The search covers 11 crystals of space group Cmmm. Longitudinal speed of sound is calculated successively with PET-OMat-S in UPET 0.3.1 until a value within 0.200 km/s of 3.990 km/s is found. The following table lists the known mean atomic mass of each candidate.

| candidate | mean atomic mass (u) |
|---|---|
| MgCdF4 | 35.5 |
| Ti8CN7 | 30.8 |
| NbWSi2Ge2 | 79.7 |
| TaV4CrO12 | 34.9 |
| ZrHfTi4V2Si8 | 49.2 |
| ZrTiNi8As4 | 64.9 |
| ZrW | 137.5 |
| MnPt7 | 177.6 |
| HfNbO4 | 55.9 |
| AlInCo4B4 | 42.1 |
| TiMo3 | 83.9 |

For crystals of space group Cmmm, earlier results indicate that the longitudinal speed of sound is mostly lower where the mean atomic mass is higher. Candidates are selected accordingly.

TiMo3 is calculated first. Result: 5.866 km/s. Too high. Next candidate with a higher mean atomic mass: ZrW (137.5 u), result 3.919 km/s. The crystal sought has been found, after two runs.